The volume per atom of Zr3Ti4N7 (C2/m) depends on the strain along [001] under uniaxial stress, and the task is to find the setting at which it equals 10.47 Å³ within 0.01 Å³. All calculations use PBEsol in the unnamed plane-wave code. Only the settings -1.6, -0.8, 0, +0.8 and +1.6 % are available for the runs.

At −1.6 %, the first run gives a value of 10.35 Å³. So far the value is too low. Since stretching a crystal usually gives it more volume, the next setting should lie on the side that corrects this, and 0 % was chosen. It gave 10.44 Å³. The last two runs define a straight line that crosses the target at about +0.53 %. Of the available settings, +0.8 % is closest, and it yields 10.49 Å³. The search ends without a setting that meets the target of 10.47 Å³. It lies between the results of 0 % and +0.8 %, two neighbouring settings, and neither is close enough. The nearer one is +0.8 %, which gives 10.49 Å³. Joining the two results by a straight line, one would expect to reach the target at about +0.48 %.